In this example, the biaxial strain in its plane is sought at which the film height of ZrSeS (single layer) reaches 2.89 Å, within 0.01 Å. The question is answered by calculations with r2SCAN in VASP. Runs are restricted to a fixed set of settings, namely -1.5, 0, +1.5 and +3 %.

A value of 2.99 Å is found in the first run, which is made at 0 %. Since the value is too high and the right direction is not yet known, a second run is made at +3 %. This gives 2.89 Å. The difference from the target, 2.89 Å, is now within the tolerance, so the search can be ended.